The question was which of 15 crystals of space group I4_1md has an effective hole mass of 1.83 mₑ, within 0.07 mₑ. I calculated the effective hole mass one candidate at a time with PBEsol in VASP 6.6.1. For each candidate, the band gap is known from previous calculations:

```
candidate   band gap (eV)
GeSnO4                1.0
HfTiO4                2.4
TaCrO4                0.9
Al2Te3                1.6
ZrTiO4                2.3
TaN                   0.5
In2Te3                1.2
SiCO4                 4.9
ScTaO4                3.2
Sb2TeS2               1.0
MgAl2Se2S2            1.7
TaAlO4                2.6
Al2TeS2               2.6
TiSiO4                1.5
BaSrS3                1.4
```

Earlier results for crystals of space group I4_1md show that those with a larger band gap mostly have a larger effective hole mass as well, so I used that to guide the choice.

GeSnO4 came first and gave 1.35 mₑ.

Since the result was too low, I moved to a crystal with a larger band gap, MgAl2Se2S2 (1.7 eV), and got 0.47 mₑ.

That moved away from the target. So for MgAl2Se2S2 the band gap alone doesn't decide it. To bring the value up, I chose ScTaO4, with a larger band gap of 3.2 eV, and it gave 2.23 mₑ.

That is too high, so the next candidate needed a smaller band gap: TaAlO4, with 2.6 eV. It gave 1.81 mₑ.

That puts it within the tolerance, so I stopped the search with this crystal.